Locating the biaxial strain in the (001) plane at which NiIrGe2 (P2_1/c) reaches a set density

For NiIrGe2 (P2_1/c), which biaxial strain in the (001) plane brings the density to 11.408 g/cm³, within 0.010 g/cm³? Each trial is a PET-OMat-S calculation in UPET. The available settings are -2.25, -1.5, -0.75 and 0 %. There are no runs at any other setting.

We start at 0 %. That gives 11.126 g/cm³.

We know that stretching a crystal usually lowers its density. With the current value too low, that points to -0.75 %, and the run there gives 11.220 g/cm³.

On a straight line through the last two results, the target sits at about -2.25 %. At -2.25 %, the nearest setting, we get 11.406 g/cm³.

That is within the tolerance, so the search stops here.

All runs so far, in the sequence in which they were made, are collected below.

| strain (%) | density (g/cm³) |
|---|---|
| 0 | 11.126 |
| -0.75 | 11.220 |
| -2.25 | 11.406 |